# Search over strain along [001] under uniaxial stress for a target density of Ti4CN3 (P4/mmm)

To find out which strain along [001] under uniaxial stress brought the density of Ti4CN3 (P4/mmm) to 5.371 g/cm³ (within 0.007 g/cm³), I did a series of calculations in UPET 0.3.1 with PET-OMAD-S. The set of settings open to calculation was -2, -1, 0, +1 and +2 %, and nothing else.

I started at 0 %, which gave 5.412 g/cm³. Since stretching a crystal usually lowers its density and the current value was too high, the next run went to +1 %. That run gave 5.375 g/cm³. Since that was close enough to 5.371 g/cm³, no further runs were needed.